Aim: find the biaxial strain in the (001) plane at which NbC (rock salt) has a maximum zone-centre phonon frequency without LO shift of 532.9 cm⁻¹, within 1.0 cm⁻¹. The runs use PBE in VASP 6.6.1. For reference, the available settings are 0, +0.75, +1.5 and +2.25 %, and no others.

The first run, at 0 %, gives 517.1 cm⁻¹.

As the opening run used the end-most setting and the result was too low, the search can only go one way from here. +0.75 % gave 526.0 cm⁻¹.

Drawing a straight line through the last two points puts the target near +1.33 %. We run the nearest available setting, +1.5 %, and get 532.4 cm⁻¹.

That is within the tolerance of the target, so the search stops here after three runs.